## Finding the biaxial strain in the (001) plane that gives HfNiGe (half-Heusler) a chosen volume per atom

Using r2SCAN in GPAW 26.7.0, we determine the biaxial strain in the (001) plane at which HfNiGe (half-Heusler) attains a volume per atom of 15.696 Å³, to within 0.040 Å³. We compute this quantity only at -3.6, -2.4, -1.2 and 0 %.

A first calculation at 0 % gives 16.434 Å³. The value so far is too high. Since stretching a crystal usually gives it more volume, the next run uses −2.4 %, which gives 15.948 Å³.

A linear estimate from the last two runs puts the target near −3.6 %, so we run at −3.6 %, the closest available setting, and obtain 15.720 Å³. This result lies within the tolerance, and the search ends.